Here the goal is an electron affinity of 3.353 eV, to within 0.100 eV, and the candidates are 14 films that contain beryllium. Using PBEsol in VASP, we calculate them one at a time. From previous calculations, the candidates have these values of mean nearest-neighbour distance:

```
candidate          crystal structure                     film  mean nearest-neighbour distance (Å)
BeTe(110)                zinc blende                   11.9 Å                                2.397
Zn2BeSeS2(11-20)                P3m1                    7.5 Å                                2.193
Be3HgSe2S2(11-20)                R3m                    7.3 Å                                2.157
Mg4Be2Ge3(111)                     –  11 Å, Be at the surface                                2.681
Be4CdSe2S3(11-20)                R3m                    7.2 Å                                2.113
BeSe(110)                zinc blende                   10.9 Å                                2.187
Be3Te2Se(110)                      –  12 Å, Se at the surface                                2.316
LiBeBO3(010)                     P-1                    7.9 Å                                1.491
BeF2(10-11)                   P6_222                    6.6 Å                                1.510
MgBeO2(11-20)                   P3m1                    7.5 Å                                1.675
Be4CdSe5(100)                  I-4m2                    3.7 Å                                2.172
ZnBeCdSe3(11-20)                P3m1                    5.9 Å                                2.329
BeSiP2(11-20)                    R3m                    9.0 Å                                2.144
BeCd4Te3Se2(010)                  Cm                    8.6 Å                                2.518
```

Among films that contain beryllium, a larger mean nearest-neighbour distance has mostly gone together with a larger electron affinity in earlier results. That helps decide which candidate to try.

1. Be3Te2Se(110) goes first, and its electron affinity comes out at 3.655 eV.
2. The value lies above the target. A crystal with a smaller mean nearest-neighbour distance should help, so Zn2BeSeS2(11-20) (2.193 Å) is next, giving 3.291 eV.

That settles it: this crystal is the one we were after.